Which of 9 crystals that contain oxygen has a density of 9.7 g/cm³, within 0.2 g/cm³? The density is calculated for one candidate at a time. The calculations use LDA in VASP.

The table lists the mean atomic mass of each candidate. These values are already known.

\begin{tabular}{lrr}
\hline
candidate & structure & mean atomic mass (u) \\
\hline
BaSrZr2O6 & Amm2 & 50 \\
V4BeCdO8 & F-43m & 32 \\
Nb2O5 & I4/mmm & 38 \\
Cr2WMoPb4O12 & I4/mmm & 70 \\
Ba3TaGa3Si2O14 & P321 & 47 \\
TaSbO5 & Pm & 55 \\
La2YScO6 & Cm & 51 \\
MgZnO2 & R-3m & 30 \\
AlAuO2 & R-3m & 64 \\
\hline
\end{tabular}

Earlier results for crystals that contain oxygen show a trend. Those with a higher mean atomic mass mostly have a higher density. This guides the choice.

Start with Nb2O5. The calculation gives 3.4 g/cm³. That is too low. So the next crystal should have a higher mean atomic mass. The choice is Cr2WMoPb4O12, with a mean atomic mass of 70 u. It gives 9.9 g/cm³. The value lies within the tolerance. The crystal we wanted has been found.